**Finding a crystal with a wanted band gap among crystals that contain caesium**

Target: a band gap of 7.053 eV, within 0.200 eV, among 12 crystals that contain caesium. Candidates are computed one by one using LDA in CP2K. All crystal structures had been relaxed with r2SCAN before these calculations. The mean atomic mass is already known for all candidates:

```
candidate	structure	mean atomic mass (u)
Cs3K2AgSb2	R-3m	104
CsAgCl2	Cmcm	78
CsMnI3	P6_3/mmc	114
CsZnAs3O6	R3	47
CsAsTe2	P4/mbm	116
CsK2NaCl4	Amm2	47
Cs3AlF6	Fm-3m	54
Cs2SiF6	Fm-3m	45
CsCd4As3	R-3m	101
Cs2ScCoBr6	P-3m1	85
CsCdAs3O6	R3	51
Cs2SnCl6	Fm-3m	66
```

Earlier results show that, for crystals that contain caesium, the band gap is mostly smaller when the mean atomic mass is higher. This guides which candidate comes next. We start with CsAgCl2, which gives 1.915 eV. Below the target, hence CsZnAs3O6 next, whose mean atomic mass of 47 u is lower. Result: 2.827 eV. Since the value is too low, we pick Cs2SiF6 with its lower mean atomic mass (45 u) and obtain 6.954 eV. This lies close enough to the target of 7.053 eV, which makes this crystal the answer.